# Which of the crystals that contain gallium has the wanted band gap

We search 13 crystals that contain gallium for a band gap of 0.843 eV, within 0.070 eV, calculating one candidate at a time with RPBE in Quantum ESPRESSO. The structures used here had first been relaxed with PBEsol.

The mean atomic mass of each candidate is already known and listed below.

| candidate | mean atomic mass (u) |
|---|---|
| AlGaSbP (R3m) | 62 |
| NbGaC2 (P6_3mc) | 47 |
| GaN (R-3m) | 42 |
| GaNi6Si2 (P-62m) | 53 |
| GaInP2 (R3m) | 62 |
| Al2GaP3 (I-4m2) | 36 |
| TaGaC2 (P6_3mc) | 69 |
| ScGa2InN4 (P1) | 44 |
| AlGa2P3 (I-4m2) | 43 |
| Ga3InAs2N2 (Pm) | 63 |
| Cr4GaTlC2 (P-6m2) | 63 |
| Ga2AgAuO4 (P-6m2) | 64 |
| GaInN2 (Cm) | 53 |

For crystals that contain gallium, previous calculations show a trend: as the mean atomic mass rises, the band gap mostly falls. A higher mean atomic mass therefore suggests a smaller band gap. We begin with Ga3InAs2N2. Its band gap comes out as 0.000 eV. The result is below the target. We turn to GaNi6Si2, whose mean atomic mass is lower at 53 u, and obtain 0.000 eV. The last value is too low. A lower mean atomic mass points to GaN, at 42 u, which gives 0.854 eV. This crystal is therefore the one sought, and the search ends after three runs.